## Selection of a crystal by band gap from crystals with the wurtzite structure

Calculations with WC in FLEUR were made for one candidate after another, to find among 12 crystals with the wurtzite structure one with a band gap of 3.23 eV within 0.10 eV. The geometries used here came from an earlier relaxation with PBEsol. The known values of mean atomic mass for the candidates were:

| candidate | mean atomic mass (u) |
|---|---|
| InP | 73 |
| GaP | 50 |
| GaN | 42 |
| HgS | 116 |
| HgTe | 164 |
| BP | 21 |
| AlP | 29 |
| LiBr | 43 |
| InSb | 118 |
| MgS | 28 |
| VN | 32 |
| HfN | 96 |

The choice of candidates followed earlier results for crystals with the wurtzite structure, in which a higher mean atomic mass mostly came with a smaller band gap.

The first candidate, VN, gave a band gap of 0.00 eV.

The value lay below the target. MgS, with a lower mean atomic mass of 28 u, was calculated next and gave 3.30 eV.

The result matched the target of 3.23 eV within the tolerance, so this crystal was the one sought.